Finding the share of Sc replaced by Ga that gives Sc3AlN4 (C2/m) a chosen Poisson's ratio

Calculations with SevenNet-l3i5, run in SevenNet, can tell us at which share of Sc replaced by Ga the Poisson's ratio of Sc3AlN4 (C2/m) comes to 0.309, within a tolerance of 0.002. The calculations can only be carried out at a fixed set of settings, namely 0, 33.3, 66.7 and 100 %.

The search opens at 66.7 %, with a result of 0.304.

That is too low, and a single run does not show which way to move, so a second run is made at 100 %. It gives 0.312. The search ends without a match. Between 66.7 % and 100 %, which sit next to each other among the available settings, the result passes through 0.309, but neither run lands close enough. Of the two, 100 % comes nearest, at 0.312. Interpolating in a straight line suggests the target would be reached at about 88 %.